We look for the pressure at which the lattice parameter c of TaAlGe2O6 (P4/mmm) reaches 7.42 Å, within 0.01 Å, using PBEsol in VASP. Only the settings 0, 5, 10 and 20 GPa are available for runs.

First, at 0 GPa: 7.66 Å. It is known that pressure usually shortens the lattice parameters. As the current value is too high, the search moves to 10 GPa and obtains 7.53 Å. From a straight line through the two latest results, the target should lie near 18.5 GPa. The closest setting, 20 GPa, gives 7.42 Å. The target of 7.42 Å is thus met within the tolerance after three runs.